The share of Al replaced by Ga at which AlN (single layer) reaches a target lattice parameter a

Which share of Al replaced by Ga gives AlN (single layer) a lattice parameter a of 3.1618 Å, within 0.0040 Å? We address this with PBE calculations in VASP. Calculations are available only at 0, 25, 50, 75 and 100 %.

Our first run uses 75 % and returns 3.1902 Å. This is above the target. We probe a second setting, 100 %, to find the trend. The result is 3.2109 Å. We draw a straight line through the last two results. It reaches the target at about 41 %. At 50 %, the nearest option, we obtain 3.1694 Å. The last step went the right way but not far enough. We continue to 25 %. It gives 3.1480 Å. The search ends without a setting inside the tolerance. The target, 3.1618 Å, falls between the results of the neighbours 25 % and 50 %. Of these, 50 % is closer, at 3.1694 Å. A linear estimate places the target at about 41 %.